We looked for the share of Ga replaced by In that brings the maximum zone-centre vibration frequency of Ga2SbAs (P-4m2) to 199.32 cm⁻¹ (tolerance 2.00 cm⁻¹), calculating with PBEsol in VASP. Only 0, 25, 75 and 100 % can be used as settings for the runs.

A first calculation at 75 % yields 221.85 cm⁻¹.

The value is above the target. With only one point the direction is unclear, so a second run at 0 % was made, giving 240.75 cm⁻¹.

The result moved away from the target, so the next run is at 100 %, in the opposite direction, giving 198.71 cm⁻¹.

This is close enough to 199.32 cm⁻¹, and the search ends after three runs.